## Strain along [010] under uniaxial stress needed for a target density of WMoC2O2 (Cm)

Which strain along [010] under uniaxial stress brings the density of WMoC2O2 (Cm) to 8.43 g/cm³, within 0.01 g/cm³? Calculations with PBE+D3(BJ), done in GPAW, settle this. The choice of setting is limited to -1, 0, +1 and +2 %.

Start at 0 %. The run gives 8.57 g/cm³. Result so far: too high. From physics, stretching a crystal usually lowers its density. The search therefore continues with +1 %, which gives 8.50 g/cm³. Drawing a straight line through the last two results points to about +2.0 %. The next run is at +2 %, the nearest possible. It gives 8.43 g/cm³. This is close enough. The search stops.